Finding the pressure that sets the static permittivity of Li2TaSbO6 (R3)

We look for the pressure at which Li2TaSbO6 (R3) has a static permittivity of 20.77, within 0.30. The runs use PBE in VASP 6.6.1. We can only run the calculations at 0, 3, 6, 9 and 12 GPa.

First run: 0 GPa, giving 25.93.

After a first run at the end of the range that came out too high, only one direction is left. 3 GPa gives 23.73.

The linear estimate is about 7.0 GPa. We use 6 GPa, the nearest setting, and obtain 22.16.

A linear estimate from the last two runs points to about 8.7 GPa. We run the nearest setting, 9 GPa, and get 20.86.

The value is close enough. The search ends after four runs.